The aim is to find the biaxial strain in the (0001) plane at which the effective hole mass of Mg2GeO4 (P-3m1) reaches 4.24 mₑ, within 0.08 mₑ. Calculations with r2SCAN in GPAW 26.7.0 are used to answer this. The atomic positions and cell shapes were optimized in advance with another method, PBE. Calculations are available only at the settings -1, -0.5, 0, +0.5 and +1 %.

The search begins at −1 %, where the result is 5.80 mₑ. First run: extreme setting, value too high. Only the settings on one side remain, so −0.5 % comes next. Result: 5.12 mₑ. A straight line through the last two runs reaches the target at about +0.15 %. The nearest available setting is 0 %, which gives 4.70 mₑ. A straight line fitted to the previous two runs crosses the target at about +0.55 %. The next calculation uses the closest available setting, +0.5 %, and yields 4.41 mₑ. A linear estimate from the last two results places the target near +0.79 %. The closest setting that can be used is +1 %, and it yields 4.22 mₑ. The run at +1 % gives 4.22 mₑ, which is close enough to 4.24 mₑ. The search ends after five runs.